### Adjustment of share of Ga replaced by Zn toward a set lattice parameter c for AlGa2SbAs2 (P3m1)

The target was a lattice parameter c of 10.13 Å for AlGa2SbAs2 (P3m1), within 0.01 Å, reached by varying the share of Ga replaced by Zn. The calculations used PBEsol in the unnamed plane-wave code. Runs were possible only at 0, 5.56, 12.5 and 25 %.

Run 1 was made at 0 % and gave 10.10 Å. The search opened at an extreme setting. The value there was under the target, so the next run moved inward to 12.5 %, which yielded 10.18 Å. A linear estimate from the last two runs put the target near 4.7 %. The run at 5.56 %, the closest setting available, gave 10.15 Å. The target, 10.13 Å, was bracketed by 0 % and 5.56 % but not reached within the tolerance by either. Of the two, 5.56 % was closer and gave 10.15 Å. On a straight line between the results, the target fell at about 3.3 %.

The runs were carried out in the following order.

<table>
<tr><th>share replaced (%)</th><th>c (Å)</th></tr>
<tr><td>0</td><td>10.10</td></tr>
<tr><td>12.5</td><td>10.18</td></tr>
<tr><td>5.56</td><td>10.15</td></tr>
</table>